Finding the thickness of a film with (110) faces that gives GaP (zinc blende) a target ionisation energy

The task is to find the thickness of a film with (110) faces at which the ionisation energy of GaP (zinc blende) reaches 5.308 eV, within 0.008 eV. Each run is a PBEsol calculation in VASP 6.6.1. The set of permitted settings is limited to 3.8, 9.6, 15.4 and 21.1 Å.

The initial run is made at 21.1 Å and gives 5.281 eV. With the first run at an end of the range and its value too low, only one direction is left to explore. The workflow continues with 9.6 Å: 5.311 eV. This value is close enough to the target, and the search stops here.